# Identification of a crystal of prescribed maximum zone-centre phonon frequency without LO shift among crystals of space group F-43m

Among 15 crystals of space group F-43m, the one with a maximum zone-centre phonon frequency without LO shift of 803.96 cm⁻¹, within 30.00 cm⁻¹, was sought. The maximum zone-centre phonon frequency without LO shift was calculated for one candidate at a time with PBEsol in VASP 6.6.1.

The following table gives the mean nearest-neighbour distance of the candidates, taken from earlier calculations.

```
candidate   mean nearest-neighbour distance (Å)
HfTiO4                                     1.83
MnNiRuGe                                   2.54
HfGeO4                                     1.77
NbAlCuPt                                   2.68
BaCaZrTiO6                                 2.15
Cu2AuSn                                    2.73
LiLaHfTiO6                                 2.11
LiGaAuPt                                   2.68
CaLiHfNbO6                                 2.14
CuAgPdSb                                   2.77
RbTlPtI6                                   2.93
MgAl4HgO8                                  1.95
BaCaFeH6                                   1.84
Ag2AuGe                                    2.81
CsRbZrI6                                   3.12
```

In the search, use was made of the tendency, seen in earlier results for crystals of space group F-43m, of a larger mean nearest-neighbour distance to go mostly with a lower maximum zone-centre phonon frequency without LO shift.

1. For HfGeO4, the first candidate, the calculation gave 1018.88 cm⁻¹.
2. This result is too high, so a candidate with a larger mean nearest-neighbour distance was taken next: MgAl4HgO8, with a mean nearest-neighbour distance of 1.95 Å. It gave 811.22 cm⁻¹.

Since the result corresponds to the target of 803.96 cm⁻¹, this crystal was taken as the one sought.